# Which of the crystals of three elements has the wanted effective hole mass

The task is to find, among 13 crystals of three elements, one whose effective hole mass equals 1.33 mₑ within 0.03 mₑ. Calculations with optB88-vdW in SIESTA are done one candidate at a time. A prior relaxation with PBE+D3(BJ) provided the crystal structures.

The table below gives the band gap of each candidate, taken from earlier calculations.

| candidate | structure | band gap (eV) |
|---|---|---|
| GaInSe2 | P6_3mc | 0.37 |
| MoSeS | P-6m2 | 0.68 |
| Sn4SeS7 | Pm | 1.00 |
| Hf4Se5S3 | Cm | 0.42 |
| Hf2SeS3 | P3m1 | 0.53 |
| AlB7N8 | P-6m2 | 2.56 |
| SiGeN2 | P3m1 | 1.53 |
| Sn5Se3S7 | P3m1 | 0.55 |
| GaInSe2 | R3m | 0.31 |
| In3Se2S | Cm | 0.44 |
| Sn3Se4S2 | Cm | 0.55 |
| W4S3O5 | Cm | 1.05 |
| HfSnSe4 | P-3m1 | 0.30 |

We draw on earlier results for crystals of three elements. In these, a larger band gap usually comes with a larger effective hole mass. The search is guided accordingly.

First, SiGeN2 is calculated. Its effective hole mass is 0.54 mₑ.

The result lies below the target. We therefore turn to a crystal with a larger band gap: AlB7N8, at 2.56 eV. Its value is 1.34 mₑ.

This crystal meets the requirement, and the search ends.